Calculations with SevenNet-l3i5 in SevenNet seek the pressure at which the maximum zone-centre vibration frequency of MgMnSe2 (P-4m2) equals 263.4 cm⁻¹, within 0.5 cm⁻¹. The possible settings are 0, 0.5, 1 and 1.5 GPa. Values between them were not calculated.

A first calculation at 0 GPa yields 254.0 cm⁻¹. A result that is too low at an extreme setting leaves settings on one side only. The search therefore continued with 0.5 GPa. This run gave 257.0 cm⁻¹.

A straight line through the last two runs reaches the target at about 1.57 GPa. The nearest available setting is 1.5 GPa. It gives 263.3 cm⁻¹. This is within the tolerance, and the search ended.